To find the pressure that gives Al2Mo (I4_1/amd) a mean nearest-neighbour distance of 2.615 Å (within 0.001 Å), I ran Quantum ESPRESSO 7.5 with PBE at several settings. We can only run it at 0, 2, 4 and 6 GPa.

The first run, at 0 GPa, gave 2.641 Å.

We are too high at this point. It is known that pressure usually brings the atoms closer together. That points to 4 GPa, which gives 2.623 Å.

A straight line through the two latest results hits the target near 5.8 GPa. The nearest setting is 6 GPa, and there the result was 2.615 Å.

This lies within the tolerance of the target. The search took three runs.